The task is to find the biaxial strain in the (0001) plane that puts the density of Co2NiMo2Si4 (P3m1) at 6.39 g/cm³, with a tolerance of 0.02 g/cm³. We calculate with PET-MAD-S 1.6, using UPET. The available settings are -3, -1.5, 0, +1.5 and +3 %. There are no runs at any other setting.

The first calculation, at −1.5 %, yields 6.65 g/cm³.

Current value: too high. The physics says that stretching a crystal usually lowers its density, so the next setting is +1.5 %, and it yields 6.40 g/cm³.

Inside the tolerance. The search finishes after two runs.